At what biaxial strain in its plane does the mean nearest-neighbour distance of V2TeSe3 (single layer) reach 2.521 Å, within 0.002 Å? We answer this with PBEsol calculations in GPAW. Keep the available settings in mind. They are -2.4, -1.2, 0, +1.2 and +2.4 %, and nothing in between.

First run: at +1.2 %, we get 2.512 Å.

With the value too low, we look to what we know: stretching a crystal usually moves its atoms apart. This points to +2.4 %, which gives 2.522 Å.

Good, that is within the tolerance. No more runs are needed.

An interpolation between the runs puts exactly 2.521 Å at roughly +2.28 %.